This entry follows a search among 11 crystals of two elements for an elastic constant C12 of 116.3 GPa, to within 4.0 GPa. Each candidate was calculated in turn with revPBE+D3(BJ) in CP2K 2026.2. Earlier calculations give the following values of volume per atom for the candidates.

| candidate | volume per atom (Å³) |
|---|---|
| InN (wurtzite) | 15.9 |
| CdTe (zinc blende) | 34.1 |
| AlN (wurtzite) | 10.2 |
| AgSe3 (Im-3m) | 20.3 |
| GaN (wurtzite) | 11.6 |
| GaAs (zinc blende) | 22.6 |
| CdS (zinc blende) | 25.0 |
| LuB2 (P6/mmm) | 10.7 |
| ZnO (wurtzite) | 12.2 |
| InSe (P6_3/mmc) | 29.0 |
| BN (wurtzite) | 5.8 |

Within crystals of two elements, the volume per atom and the elastic constant C12 have mostly moved in opposite directions in earlier results: a larger volume per atom, a lower elastic constant C12. That helps decide where to look. Starting with CdTe, the calculated elastic constant C12 is 38.9 GPa. Below the target, so the search turns to a smaller volume per atom. For InN, with a volume per atom of 15.9 Å³, the result is 101.3 GPa. The last two results, joined by a straight line, suggest a volume per atom of about 11.5 Å³. The nearest candidate still available is GaN at 11.6 Å³. It gives 122.4 GPa. Drawing a straight line through the two most recent results gives a volume per atom of roughly 12.8 Å³. Among those left, ZnO (12.2 Å³) is nearest, and its result is 113.9 GPa. That settles it: ZnO gives 113.9 GPa, close enough to 116.3 GPa, after four runs.